The goal is to find the biaxial strain in the (0001) plane that brings the density of Al2PN (P3m1) to 2.73 g/cm³, with a tolerance of 0.01 g/cm³. Each run is an LDA calculation in GPAW. You can only run the calculation at the following settings: -2, -1, 0, +1 and +2 %.

The calculation at 0 % comes out at 2.80 g/cm³. We move to +2 %, since the value so far is too high and stretching a crystal usually lowers its density. This run gives 2.73 g/cm³. This lies within the tolerance of the target, so no further runs are needed.